Which of 10 crystals of space group C2/m that contain tin has a mean nearest-neighbour distance of 2.4192 Å, within 0.0400 Å? Candidates are run in turn with PET-OMat-S in UPET 0.3.1.

The table below gives the mean atomic mass of every candidate, known in advance.

```
candidate,mean atomic mass (u)
Ge4Sn,81.85
Si5Sn,43.19
SiGe2Sn,73.01
Pt2WSnS8,79.10
Fe5SnN6,40.16
SiSn3O8,42.68
Ag2SnPbS4,83.74
Sn3Te2Se,115.05
Sn2Pb3Se5,125.39
Sn2TeS,99.27
```

Earlier results for crystals of space group C2/m that contain tin show that those with a higher mean atomic mass mostly have a larger mean nearest-neighbour distance. This guides the choice of candidates.

Sn2TeS is calculated first and gives 2.9112 Å. Since the result is above target, SiGe2Sn is chosen for its lower mean atomic mass of 73.01 u. It gives 2.4864 Å. The value exceeds the target. Next is Si5Sn, which has a lower mean atomic mass (43.19 u). Result: 2.3977 Å. That matches the target of 2.4192 Å, so this crystal is the one sought. The search is complete after three runs.